Calculations with PBEsol in CP2K were run on 11 crystals that contain boron, one at a time, to find one whose mean nearest-neighbour distance reached 1.9955 Å within 0.0100 Å.

Before the runs, the mean atomic mass of all candidates was available, as follows.

| candidate | mean atomic mass (u) |
|---|---|
| ScB2 (P6/mmm) | 22.2 |
| B3Sb2N5 (R3m) | 34.6 |
| Al2In4B2Sb3As5 (P1) | 79.7 |
| Al2B3PN4 (Imm2) | 17.3 |
| TaB2 (P6/mmm) | 67.5 |
| LaNiBN (P4/nmm) | 55.6 |
| CrCoNi2B4 (Pm) | 33.9 |
| LuB6 (Pm-3m) | 34.3 |
| Sc2B3N5 (R3m) | 19.2 |
| AlB3Sb2N2 (Pmm2) | 41.4 |
| InB3O6 (C2) | 24.3 |

Among crystals that contain boron, a higher mean atomic mass had mostly gone with a larger mean nearest-neighbour distance in earlier results. The search was steered by this.

The search began with InB3O6. Result: 1.4557 Å. To bring the value up toward the target, a higher mean atomic mass was tried: TaB2, at 67.5 u, which gave 1.9942 Å. The value fell within the tolerance, so the search ended with this crystal.